**Screening of films that contain phosphorus with respect to ionisation energy**

A crystal with an ionisation energy of 5.382 eV, within 0.040 eV, was searched for among 10 films that contain phosphorus. To this end, the ionisation energy was computed with the unnamed plane-wave code, using PBEsol, for one candidate at a time. Below, the mean nearest-neighbour distance known from earlier calculations is tabulated for each of the candidates.

```
candidate          crystal structure                     film  mean nearest-neighbour distance (Å)
Ta6SbAs2P3(11-20)                  –  10 Å, Sb at the surface                                 2.52
Ga3InSb2AsP(010)                  Cm                    6.3 Å                                 2.47
LaZnPO(100)                   P4/nmm                   10.0 Å                                 2.33
AlGa4P5(11-20)                   R3m                    7.7 Å                                 2.33
Ga4Sb2AsP(11-20)                   –    8 Å, P at the surface                                 2.45
AlGa4P2N3(11-20)                 R3m                    6.8 Å                                 2.00
Ga5AsP4(010)                      Cm                    7.8 Å                                 2.34
GaPO4(110)                    C222_1                    5.0 Å                                 1.60
GaIn4P5(11-20)                   R3m                    6.1 Å                                 2.47
AlGa3P2N2(010)                    Cm                    7.0 Å                                 1.99
```

For films that contain phosphorus, earlier results indicate that the ionisation energy is mostly lower when the mean nearest-neighbour distance is larger. This relation was applied in selecting the candidates. For LaZnPO(100), the first candidate, the ionisation energy was calculated as 3.909 eV. Since the value fell short of the target, AlGa3P2N2(010), with a smaller mean nearest-neighbour distance of 1.99 Å, was calculated next, yielding 5.468 eV. A straight line through the last two results put the target at a mean nearest-neighbour distance of about 2.01 Å. Of the candidates left, AlGa4P2N3(11-20) came nearest, at 2.00 Å, and gave 5.313 eV. The search did not yield the wanted crystal. According to the rule followed and the results collected, its mean nearest-neighbour distance should lie between 1.99 Å and 2.00 Å. No candidate that remains untried has a mean nearest-neighbour distance in this interval. The closest result was obtained for AlGa4P2N3(11-20), for which 5.313 eV was computed.